Selecting from crystals of four elements by bulk modulus

With PBE in GPAW, the bulk modulus of 12 crystals of four elements is calculated in turn to find one within 6.0 GPa of 142.3 GPa. Earlier calculations give the mean nearest-neighbour distance of each candidate:

| candidate | mean nearest-neighbour distance (Å) |
|---|---|
| LiGaSeS (I2_12_12_1) | 2.394 |
| TiTl2AgF6 (Fm-3m) | 2.247 |
| AlInSbP (Pmm2) | 2.547 |
| BaCaSn2O6 (Fm-3m) | 2.229 |
| Co3IrSi3Ge (R3) | 2.366 |
| Cs2TaNbO6 (Fm-3m) | 2.242 |
| Zn2HgTeSe2 (P3m1) | 2.537 |
| Cs2NaYF6 (Fm-3m) | 2.421 |
| LuYV2O8 (I-4) | 1.840 |
| In2CdTe2Se2 (C2) | 2.708 |
| CuGePF (P4/mmm) | 2.238 |
| Na2CuSbI6 (P4/m) | 3.026 |

Earlier results for crystals of four elements show that those with a larger mean nearest-neighbour distance mostly have lower values of bulk modulus. This guides the choice.

Calculated first, Cs2NaYF6 gives 30.7 GPa. That is too low, so a crystal with a smaller mean nearest-neighbour distance comes next: LuYV2O8, with 1.840 Å. It gives 143.2 GPa. This crystal is the one looked for, found after two runs.